The question is at which pressure the change in volume per atom of Ba2TiSnO6 (P4/mmm) reaches -3.55 %, within 0.20 %. Calculations with PBE in the unnamed plane-wave code provide the answer. Only the settings 3, 6, 9 and 12 GPa can be examined, as the runs are restricted to these values.

Starting at 3 GPa, the calculation gives -1.92 %. With the first run placed at one end of the range of settings and its result too high, the remaining candidates all lay on one side, and the following run, at 9 GPa, gave -5.22 %. Drawing a straight line through the last two points suggests a setting of about 6.0 GPa. The calculation at 6 GPa, the nearest possible value, gives -3.64 %. That result falls within the tolerance, which brought the search to an end.